The aim is to find the pressure at which NbAs (I4_1md) has a bulk modulus of 176.5 GPa, within 2.0 GPa. Method: PET-OMAD-S in UPET. The search is limited to 0, 2.5, 5 and 10 GPa, as runs at other settings are not possible.

First run: 0 GPa, result 154.9 GPa.

Starting at the extreme setting left a value that is too low. Every remaining setting lies on one side. The next run uses 5 GPa and gives 177.9 GPa. That result is close enough to 176.5 GPa. The search stops after two runs.